This record follows a search for the biaxial strain in the (001) plane that brings the longitudinal speed of sound of Ga2AsP (P-4m2) to 5.538 km/s, within 0.008 km/s. All runs used PBEsol in Quantum ESPRESSO. Calculations are available only at the following settings: -3, -2, -1 and 0 %.

The search begins with a run at 0 %. The result is 5.438 km/s. The first run was made at an extreme setting, and the result was below the target. Only one side of the range is left to try. With -1 % the value is 5.492 km/s.

A linear estimate from the last two runs puts the target near -1.9 %. We use the closest available setting, -2 %, and get 5.535 km/s. The result lies within the tolerance, and no further runs are needed.